Using HSE06 in VASP 6.6.1, I calculate the minimum direct gap of one candidate at a time, looking among 10 crystals of space group R3m for a value of 2.7 eV within 0.1 eV. The crystal structures were relaxed beforehand with PBE.

For guidance, here is the mean atomic mass of each candidate, known beforehand.

\begin{tabular}{lr}
\hline
candidate & mean atomic mass (u) \\
\hline
Li2Zn2AsP & 42 \\
AlInSbAs & 85 \\
HgPbTeS & 142 \\
Mg3PbS4 & 51 \\
NaAgBrCl & 62 \\
Ga7As2P5 & 57 \\
Al2CS & 25 \\
HgCdTe2 & 142 \\
ScAgS2 & 54 \\
InGaZnO4 & 45 \\
\hline
\end{tabular}

I rely on a trend from earlier results for crystals of space group R3m: those whose mean atomic mass is higher mostly have a minimum direct gap that is smaller.

I start with Mg3PbS4, which gives 2.4 eV. Below the target, so the next candidate should have a lower mean atomic mass. Li2Zn2AsP, at 42 u, gives 1.8 eV. Against the rule of thumb, Li2Zn2AsP moved the value away from the target. The mean atomic mass does not decide everything. Since the value falls short, I move to a lower mean atomic mass and choose Al2CS (25 u). The result is 2.7 eV. This crystal fits the requirement. Search complete.